The question here is which of 12 crystals that contain cadmium has a formation energy of -1.253 eV/atom, within 0.050 eV/atom. The formation energy is calculated with PBE in Quantum ESPRESSO 7.5, for one candidate at a time.

Earlier calculations provide the mean nearest-neighbour distance for every candidate, as collected below.

```
candidate     structure  mean nearest-neighbour distance (Å)
Zn5Cd3O8             Pm                                2.034
Mg3Cd3Se2S4        P3m1                                2.527
Cd3BiP             Cmme                                2.749
BaCdSb2          I4/mmm                                3.198
LiCd2Ge           F-43m                                2.963
AlCd3            P4/mmm                                3.070
Zn3Cd2TeS4          R3m                                2.449
CdAl2O4          spinel                                1.988
Mg2ZnCdS4         I-42m                                2.417
TaCd3        Cu3Au type                                3.032
Zn2CdO3          Cmc2_1                                2.030
Zn3Cd3Se2S4        P3m1                                2.452
```

The candidates are chosen with a rule drawn from earlier results for crystals that contain cadmium, in which those with a larger mean nearest-neighbour distance have mostly shown a higher formation energy.

The search starts with Zn3Cd3Se2S4, and the result is -0.668 eV/atom. Since the result exceeds the target, we turn to a smaller mean nearest-neighbour distance and take Zn2CdO3, with 2.030 Å, which gives -1.262 eV/atom. This meets the target -1.253 eV/atom within the tolerance, and the search among the crystals concludes after two runs.